We looked for a crystal among 11 crystals that contain oxygen whose band gap is 1.159 eV, within 0.200 eV, calculating one candidate at a time using HSE06 in VASP. The crystal structures were relaxed beforehand with PBE, a different method from the one used for the values here. We already know the mean atomic mass for all candidates, as shown below.

| candidate | structure | mean atomic mass (u) |
|---|---|---|
| ZrHfTiGeO8 | P2 | 43 |
| Bi4PClO4 | C2/m | 97 |
| Sc4Al2GaInO12 | R3 | 31 |
| TaAsO4 | Cmcm | 53 |
| ScAlO3 | R32 | 24 |
| LaCuSO | P-6m2 | 63 |
| VAlCd4O8 | P2/m | 47 |
| Ce3HfO8 | P4/mmm | 61 |
| TiTaGaO6 | P4_2nm | 44 |
| ScTiTaO6 | P4_2nm | 41 |
| SrCaPb2O6 | P4/mmm | 64 |

The choice is guided by earlier results for crystals that contain oxygen. In these, crystals with a higher mean atomic mass mostly have a smaller band gap. A first calculation for TiTaGaO6 yields a band gap of 3.378 eV. That is too high, so a crystal with a higher mean atomic mass comes next: SrCaPb2O6, with a mean atomic mass of 64 u. It gives 0.000 eV. Below the target, so the search turns to a lower mean atomic mass. For TaAsO4, with a mean atomic mass of 53 u, the result is 2.908 eV. A straight line through the last two results puts the target at a mean atomic mass of about 60 u. Of the crystals left, Ce3HfO8 comes nearest (61 u), and it gives 3.374 eV. Here Ce3HfO8 moved the result away from the target, against expectation from the rule of thumb. The mean atomic mass alone does not settle it, and we go on. Since the value is too high, the next candidate should have a higher mean atomic mass. That is LaCuSO, at 63 u, and it yields 1.306 eV. That matches the target of 1.159 eV, and the search ends with this crystal.